Using PET-OMAD-S in UPET 0.3.1, we searched for the biaxial strain in the (0001) plane giving a volume per atom of 20.4 Å³ for CaZn2As2 (P-3m1), to within 0.1 Å³. The available runs covered -3, -2, -1 and 0 % and no other settings.

At -3 %, the first result was 19.5 Å³. The value was too low. Since stretching a crystal usually gives it more volume, the next run used -1 %, which gave 20.1 Å³.

A linear estimate from the last two runs put the target near 0.0 %, so we ran at 0 %, the closest setting available. It gave 20.4 Å³. This was within the tolerance, and the search ended after three runs.

The following table records each run in the sequence in which it was performed.

```
strain (%)  volume per atom (Å³)
-3                          19.5
-1                          20.1
0                           20.4
```